## Finding a crystal with a chosen maximum atomic spin moment among films with (111) faces

Calculations with PBEsol in FLEUR are used to find, among 9 films with (111) faces, one whose maximum atomic spin moment is 0.796 μB within 0.100 μB. Candidates are taken one at a time. All crystal structures were relaxed beforehand with PBE. The following table lists the density of states near the Fermi level of the candidates, drawn from calculations carried out earlier.

```
candidate       crystal structure                     film  DOS within 0.2 eV of the Fermi level (states/eV per atom)
Fe3Pt2Os3(111)                  –   9 Å, Os at the surface                                                        1.1
MnZn3(111)             Cu3Au type                    4.4 Å                                                        0.6
Co3Ni3Pd2(111)                  –   8 Å, Co at the surface                                                        1.3
Ni2Pd(111)                      –  12 Å, Pd at the surface                                                        1.5
MnNi3(111)             Cu3Au type                    8.2 Å                                                        1.1
Co3Cu2(111)                     –  10 Å, Cu at the surface                                                        0.8
FeNi3(111)             Cu3Au type                    8.2 Å                                                        0.9
Ni(111)                       fcc                   10.2 Å                                                        1.8
Fe3Pd(111)             Cu3Au type                    8.6 Å                                                        1.2
```

Previous work on films with (111) faces shows that a higher density of states near the Fermi level usually goes with a smaller maximum atomic spin moment. Within films with (111) faces, this serves as a guide when choosing which candidate to calculate.

1. Beginning with Co3Ni3Pd2(111), the result is 1.941 μB.
2. Too high, so the search moves to a higher density of states near the Fermi level. Ni(111), at 1.8 states/eV per atom, yields 0.701 μB.

The crystal sought has therefore been found, after two runs.